At which biaxial strain in the (11-20) plane would the volume per atom of Li8HfO6 (R-3) come to 8.107 Å³, within 0.030 Å³? We answered this with PET-OMAD-S+D3(BJ) runs in UPET 0.3.1. The available runs covered -2.4, -1.2, 0, +1.2 and +2.4 % and no other settings.

The search began at +2.4 %, with a result of 8.659 Å³. +1.2 % came next and gave 8.519 Å³. It was chosen because the value had been too high and stretching a crystal usually gives it more volume. From a straight line through the last two points, the target lay at about -2.3 %. The run at -2.4 %, the nearest setting, gave 8.127 Å³. The value was within the tolerance, which ended the search.